Finding a crystal of chosen net spin moment per atom among crystals of space group R3m

Target: a net spin moment per atom of 1.31 μB, within 0.06 μB, among 9 crystals of space group R3m. Each candidate is calculated in turn using RPBE in VASP 6.6.1. The geometries used were relaxed with PBEsol in advance.

Earlier calculations give the following density of states near the Fermi level for each candidate.

```
candidate	DOS within 0.2 eV of the Fermi level (states/eV per atom)
Mn2NiCuSb2	0.37
FeRuAs2O6	0.65
Li4In2CoCu	0.54
Ti2O3	0.63
Mn2NiAuSb2	0.26
Co3NiCu	0.91
Mn2NiPdSb2	0.26
Mn2NiAgSb2	0.30
Li4In2CoAu	0.54
```

Among crystals of space group R3m, a higher density of states near the Fermi level has mostly gone with a smaller net spin moment per atom in earlier results. The choice follows this.

1. The search starts with Li4In2CoAu, which gives 0.07 μB.
2. Too low, so the search moves to a lower density of states near the Fermi level and takes Mn2NiPdSb2, with 0.26 states/eV per atom. The result is 1.33 μB.

The result is close enough to the target, and the search among crystals stops here.